We determine the pressure at which the mean nearest-neighbour distance of CaGa2 (P6_3/mmc) reaches 2.734 Å within 0.001 Å, using PET-MAD-S 1.6 calculations in UPET. Runs are available at 0, 0.5, 1 and 2 GPa and at no intermediate values.

Starting from 0 GPa, the result is 2.760 Å.

Because pressure usually brings the atoms closer together, a result that is too high points to 1 GPa as the next setting. This run gives 2.747 Å.

Following a straight line through the latest pair of runs points to roughly 2.00 GPa. The calculation at 2 GPa returns 2.734 Å.

This lies within the tolerance of the target, so the search ends after three runs.

All runs described above are listed below in the order in which they were performed.

| pressure (GPa) | mean nearest-neighbour distance (Å) |
|---|---|
| 0 | 2.760 |
| 1 | 2.747 |
| 2 | 2.734 |